Goal: a work function of 4.311 eV (tolerance 0.030 eV) among 10 films with (100) faces that contain germanium. Method: PBEsol in the unnamed plane-wave code, one candidate per run.

Earlier calculations provide the mean nearest-neighbour distance for all candidates. I list them here.

\begin{tabular}{lrrr}
\hline
candidate & crystal structure & film & mean nearest-neighbour distance (Å) \\
\hline
NiGe(100) & Pnma & 5.3 Å & 2.3259 \\
NiPtGe(100) & Pmmn & 5.6 Å & 2.3459 \\
TiSiGe(100) & C2/c & 6.4 Å & 2.5531 \\
Pt4SiGe(100) & C2/m & 10.0 Å & 2.4102 \\
YRh2Ge2(100) & I4/mmm & 8.2 Å & 2.5240 \\
MgMnGe(100) & P4/nmm & 9.6 Å & 2.5297 \\
Cu2GeS3(100) & Imm2 & 5.6 Å & 2.2127 \\
Co2Ni3Pd5Ge10(100) & – & 9 Å, Co at the surface & 2.3559 \\
CaNiGe(100) & P4/nmm & 12.4 Å & 2.5170 \\
Si5Ge4C(100) & Imm2 & 5.6 Å & 2.1834 \\
\hline
\end{tabular}

Earlier results for films with (100) faces that contain germanium link the two properties: a larger mean nearest-neighbour distance mostly means a smaller work function. I pick the candidate accordingly.

My first calculation was for Cu2GeS3(100). It gave 5.224 eV. The result is above the target. Next came Pt4SiGe(100), with a larger mean nearest-neighbour distance of 2.4102 Å, which gave 4.954 eV. To bring the value down, I picked TiSiGe(100), with a larger mean nearest-neighbour distance (2.5531 Å), and got 4.315 eV. This is the crystal the search was meant to find, and no further candidates need checking.